# Finding the strain along [0001] under uniaxial stress that gives Ga5InAsP5 (P3m1) the wanted band gap

For Ga5InAsP5 (P3m1), we want the strain along [0001] under uniaxial stress at which its band gap equals 0.80 eV within 0.01 eV. Runs with BLYP in SIESTA settle this. We took the crystal structures as relaxed beforehand with PBE. Only the settings -1, 0, +1 and +2 % were available for the calculations.

The search begins at 0 %, with a result of 0.74 eV. The value is below the target. With only one run we cannot tell which direction helps, so we try +2 % as well, which gives 0.55 eV.

From the last two runs, a linear estimate gives about −0.6 %. We take the nearest available setting, −1 %, and obtain 0.81 eV. That is close enough to the target of 0.80 eV, and the search stops after three runs.